# Searching crystals that contain aluminium for a given bulk modulus

Among 11 crystals that contain aluminium, I looked for one with a bulk modulus of 184.24 GPa to within 5.00 GPa, running PBEsol in VASP on one candidate after the other. For each candidate, the formation energy from earlier calculations is as follows.

```
candidate      structure  formation energy (eV/atom)
AlNiCuIr            Pmmm                      −0.388
AlCuRu      half-Heusler                       0.253
TiNbAlC            P-6m2                      −0.705
Al2SbAs           P4/mmm                      −0.036
Al2CO              P-4m2                      −1.275
Al3Pt              Pm-3n                      −0.528
AlIn5As3P3          P3m1                      −0.227
Al4GeO8             C2/m                      −2.815
Al2TeC               R3m                       0.069
YAlAs2            P4/mmm                      −0.731
Al2O3               C2/m                      −3.111
```

Earlier results for crystals that contain aluminium show that those with a higher formation energy mostly have a lower bulk modulus. That guides the choice of the next candidate.

The search begins with TiNbAlC, which gives 169.02 GPa.

To bring the value up, the next candidate has a lower formation energy: Al2CO (−1.275 eV/atom). The result is 155.78 GPa.

The result for Al2CO moved away from the target, against the rule of thumb, so the formation energy is not all that matters here. The search goes on. To bring the value up, the next candidate has a lower formation energy: Al4GeO8 (−2.815 eV/atom). The result is 180.99 GPa.

The value is acceptably close to 184.24 GPa, which makes this crystal the answer.